At what strain along [100] under uniaxial stress does Cd2Ge2AsP3 (C2) attain a mean nearest-neighbour distance of 2.427 Å, to within 0.001 Å? Calculations with PET-OMat-S in UPET are used to answer this. Within this study, a crystal can be evaluated at -2, -1, 0, +1 and +2 % only.

At 0 %, the initial calculation yields 2.431 Å. So far the value is too high. It is known that stretching a crystal usually moves its atoms apart. The search therefore moves to -1 %, and the result is 2.427 Å. The target of 2.427 Å is thereby met within the tolerance, and the search stops here.